Among 11 films that contain zirconium, which one has a density of states near the Fermi level of 0.759 states/eV per atom, to within 0.030 states/eV per atom? Candidates are calculated one after the other with PBE in Quantum ESPRESSO.

The following table gives the mean nearest-neighbour distance of each candidate, taken from previous calculations.

| candidate | crystal structure | film | mean nearest-neighbour distance (Å) |
|---|---|---|---|
| ZrMnInAu(110) | P4mm | 9.8 Å | 2.765 |
| ZrTiSi2(010) | Pmc2_1 | 10.4 Å | 2.525 |
| ZrTiSi4(010) | Amm2 | 3.6 Å | 2.434 |
| ZrInCN(110) | P4/mmm | 9.3 Å | 2.212 |
| ZrAlN2(10-10) | P-3m1 | 7.8 Å | 2.068 |
| ZrTiN2(11-20) | P-6m2 | 4.6 Å | 2.021 |
| ZrMoN2(11-20) | P-6m2 | 9.0 Å | 2.117 |
| ZrHfSi2(010) | Pmc2_1 | 5.3 Å | 2.567 |
| ZrHf2C3(001) | Immm | 14.9 Å | 2.277 |
| ZrCrRu2(110) | P4/mmm | 6.7 Å | 2.606 |
| Zr2TiC3(001) | Immm | 14.6 Å | 2.226 |

Earlier results for films that contain zirconium show that those with a larger mean nearest-neighbour distance mostly have a higher density of states near the Fermi level. This relation is used to guide the choice of candidates. Zr2TiC3(001) is taken as the first candidate. The calculated density of states near the Fermi level is 0.279 states/eV per atom. The value lies below the target. The search therefore moves to ZrTiSi2(010), whose mean nearest-neighbour distance of 2.525 Å is larger, and obtains 0.744 states/eV per atom. This crystal meets the criterion, and no further candidates need to be examined.